We sought the biaxial strain in the (0001) plane at which the lattice thermal conductivity at 300 K of SnS2 (P6_3mc) reaches 9.96 W/(m K), within 0.10 W/(m K), using rev-vdW-DF2 calculations in VASP. Runs can be carried out only at -1, 0, +1 and +2 %, with no intermediate settings.

At 0 %, the initial run returns 9.05 W/(m K). With the value below the target and only one point available, we added a run at -1 %, which yields 9.91 W/(m K). With this result inside the tolerance, the search stops, having taken two runs in total.